For TaC (rock salt), the share of Ta replaced by Nb is varied until the volume per atom reaches 11.248 Å³ within 0.005 Å³. All runs use r2SCAN in VASP 6.6.1. Only the settings 0, 25, 50, 75 and 100 % are supported for runs.

Starting at 25 %, the run returns 11.170 Å³.

The value is below the target, and the direction is not yet known. A second run is made at 0 %, giving 11.147 Å³.

Since the last step led away from the target, the next run goes to the other side, at 50 %, and yields 11.194 Å³.

The last step was in the right direction but short of the target. The run at 100 % yields 11.246 Å³.

The run at 100 %, with 11.246 Å³, meets the target of 11.248 Å³. In total the search needed four runs.